Calculations with MS2 in VASP 6.6.1 are used to identify which of 12 crystals that contain nitrogen has an effective electron mass of 0.16 mₑ, within 0.01 mₑ. The candidates are treated one at a time.

Values of the minimum direct gap, known from earlier calculations, are tabulated below for all candidates.

\begin{tabular}{lrr}
\hline
candidate & structure & minimum direct gap (eV) \\
\hline
AlN & wurtzite & 4.7 \\
ScAl2In2N5 & R3m & 1.2 \\
InBN2 & P-4m2 & 0.9 \\
Sc3AlInN5 & R3m & 2.0 \\
GaN & wurtzite & 2.1 \\
ScInN2 & R3m & 1.3 \\
Sc3AlGaN5 & Cm & 1.8 \\
Mg2ZnN2 & P-3m1 & 1.0 \\
AlB2N3 & I-4m2 & 4.0 \\
Hf3Si3N8 & R3 & 3.0 \\
MgGeN2 & P3m1 & 0.3 \\
YScInN3 & Imm2 & 1.9 \\
\hline
\end{tabular}

Earlier results for crystals that contain nitrogen show that those with a larger minimum direct gap mostly have a larger effective electron mass. This guides the choice of candidates.

1. The first crystal calculated is Hf3Si3N8, with the result 0.97 mₑ.
2. The result lies above the target. Moving to a smaller minimum direct gap, the next candidate is MgGeN2, at 0.3 eV, and it gives 0.12 mₑ.
3. A straight line through the last two results puts the target at a minimum direct gap of about 0.4 eV. InBN2 comes nearest among those left, at 0.9 eV. It gives 0.16 mₑ.

The search is complete, since this crystal meets the target, 0.16 mₑ.